We looked for the pressure at which the Debye temperature of AlPt (P2_13) comes to 339.37 K, give or take 1.00 K. All runs were done with PET-OMAD-S in UPET 0.3.1. Keep in mind that results exist only at 0, 2.5, 5 and 7.5 GPa.

At 7.5 GPa, the first result is 346.49 K. An extreme setting was tried first. The value there is too high. Only one direction is left open. Setting 2.5 GPa is run next. It yields 331.33 K. The last two points, joined by a straight line, hit the target at about 5.2 GPa. At 5 GPa, the nearest setting on offer, the result is 339.04 K. That is within the tolerance, so the search stops here.

All runs mentioned so far are collected below, in the order they were carried out.

```
pressure (GPa)  elastic Debye temperature (K)
7.5                                    346.49
2.5                                    331.33
5                                      339.04
```